Exercise: screening crystals of space group R3m by elastic constant C33

Among 11 crystals of space group R3m, one with an elastic constant C33 of 102 GPa, within 8 GPa, is to be found. Candidates are calculated one by one with SevenNet-l3i5 in SevenNet. From earlier calculations we already know the mean nearest-neighbour distance of every candidate. These values are collected in the following table.

```
candidate,mean nearest-neighbour distance (Å)
Mo4SeS7,2.43
TiTa3NbC5,2.22
Zr4SeS7,2.59
ZrSiC2,1.99
Li2Sn2C3,2.14
Al4GaAs5,2.48
AlCoAg,2.54
CaMg2HgSe4,2.83
AlIn4Sb5,2.82
Re3MoTe4S4,2.50
Zn5Hg2TeS6,2.42
```

We can be guided by a trend seen before in crystals of space group R3m: those with a larger mean nearest-neighbour distance mostly have a lower elastic constant C33.

Our first choice is Re3MoTe4S4, which gives 63 GPa. The result is below the target. The next candidate should have a smaller mean nearest-neighbour distance, so we take Zn5Hg2TeS6 (2.42 Å) and obtain 106 GPa. This is the crystal we were looking for, so the search ends after two runs.